**Searching among crystals that contain ruthenium for a crystal with a set maximum zone-centre phonon frequency without LO shift**

Which of 14 crystals that contain ruthenium has a maximum zone-centre phonon frequency without LO shift of 617.48 cm⁻¹, within 30.00 cm⁻¹? I calculate the maximum zone-centre phonon frequency without LO shift with MACE-MPA-0 in MACE, one candidate at a time. The table gives the mean nearest-neighbour distance of each candidate, taken from earlier calculations.

```
candidate   structure  mean nearest-neighbour distance (Å)
NiRu2            C2/m                                2.557
AlRuBi2O6        I4/m                                2.041
Ca4TiRuO8        Cmmm                                2.040
NiRu3          Cmc2_1                                2.617
Ru2Mo2CN3        P3m1                                2.087
SrHfRu2Si2       P4mm                                2.608
TiPdRuSi6        P3m1                                2.467
HgRu4Pb         P-6m2                                2.627
Ru3O8            Cmmm                                1.903
CoNiRuSi6        I4mm                                2.348
Co3Au3Ru2        P4mm                                2.587
Ta5Nb2Ru7      P4/mmm                                2.727
Lu2CoRuC2        Pmmm                                2.033
PdRu3Si4         Amm2                                2.440
```

In earlier results for crystals that contain ruthenium, the maximum zone-centre phonon frequency without LO shift mostly went down when the mean nearest-neighbour distance went up. This guides the search.

For CoNiRuSi6, the first candidate, the maximum zone-centre phonon frequency without LO shift comes out as 359.81 cm⁻¹.

The result is below the target. Next is AlRuBi2O6, with a smaller mean nearest-neighbour distance of 2.041 Å, which gives 606.03 cm⁻¹.

With this crystal the search is complete after two runs.